### Identification of a crystal with a specified Young's modulus among crystals of space group P-43m

One of 15 crystals of space group P-43m with a Young's modulus of 218.35 GPa, within a tolerance of 7.00 GPa, is sought. The candidates are calculated in turn with PET-MAD-S 1.6, using UPET 0.3.1.

Values of the volume per atom are available from earlier calculations for all candidates and are summarised in the following table.

| candidate | volume per atom (Å³) |
|---|---|
| Hg4Se3S | 28.852 |
| In4Sb3P | 32.447 |
| TaNbTl6Se8 | 31.657 |
| SiGe7 | 22.545 |
| Mg4SnN4 | 12.995 |
| Al3InAs4 | 24.188 |
| Cu4IBr3 | 23.707 |
| AlGa3P4 | 20.313 |
| Li4Zn4SbP3 | 16.829 |
| In3BN4 | 12.411 |
| YGa3N4 | 12.917 |
| Sr4H7F | 16.428 |
| Al3GaSb4 | 29.417 |
| Ge7C | 19.673 |
| Ga4AsP3 | 20.847 |

The choice is guided by a trend seen in earlier results for crystals of space group P-43m: among them, a larger volume per atom mostly goes with a lower Young's modulus.

As the first candidate, AlGa3P4 is taken. Its Young's modulus comes out as 121.37 GPa. This result is too low, so a crystal with a smaller volume per atom is taken next: In3BN4, with a volume per atom of 12.411 Å³. It gives 262.04 GPa. From a straight line through the two most recent results, a volume per atom of about 14.865 Å³ is expected to meet the target. The next candidate is Sr4H7F, whose volume per atom of 16.428 Å³ comes closest, and the result is 75.36 GPa. A linear estimate from the last two results puts the target at a volume per atom of about 13.351 Å³. The closest remaining candidate is Mg4SnN4 (12.995 Å³), for which 214.15 GPa is obtained. This crystal meets the target of 218.35 GPa within the tolerance and is thus the one that was sought. The search required four runs.